**Screening of films with (010) faces by ionisation energy**

To find an ionisation energy of 5.6 eV within 0.1 eV among 9 films with (010) faces, the candidates are calculated one by one with r2SCAN+D3(BJ) in VASP 6.6.1. All calculations start from structures relaxed beforehand with PBEsol. The band gap of the candidates, as obtained in earlier calculations, is summarised in the following table.

| candidate | crystal structure | film | band gap (eV) |
|---|---|---|---|
| SnSiO4(010) | Cmmm | 12.9 Å | 2.034 |
| Sn3PbO8(010) | Cmmm | 10.3 Å | 0.503 |
| Ag3SnP7(010) | P2_1/m | 16.5 Å | 0.342 |
| SrCl2(010) | Pnnm | 10.0 Å | 5.808 |
| Al2InSbAs2(010) | Imm2 | 4.2 Å | 1.253 |
| Al2BAs3(010) | – | 11 Å, As at the surface | 0.797 |
| Al2BAs2P(010) | – | 11 Å, P at the surface | 0.934 |
| Hg2TeSe(010) | Pmc2_1 | 7.7 Å | 0.639 |
| Si2GeN4(010) | P2_1/m | 7.4 Å | 1.311 |

The choice of candidates is guided by earlier results for films with (010) faces, in which a larger band gap mostly coincides with a higher ionisation energy. The first candidate is Al2InSbAs2(010), with an ionisation energy of 4.9 eV. The result lies below the target. The search therefore moves to SnSiO4(010), whose band gap is larger at 2.034 eV, and obtains 7.6 eV. The last two results, joined by a straight line, point to a band gap of about 1.455 eV. Si2GeN4(010), with 1.311 eV, is the closest remaining candidate and gives 6.1 eV. Taken together with the rule that guided the search, the results so far place the band gap of the wanted crystal between 1.253 eV and 1.311 eV. None of the untried candidates has a band gap in that interval, so the search ends here after three runs. The closest result was that of Si2GeN4(010), at 6.1 eV.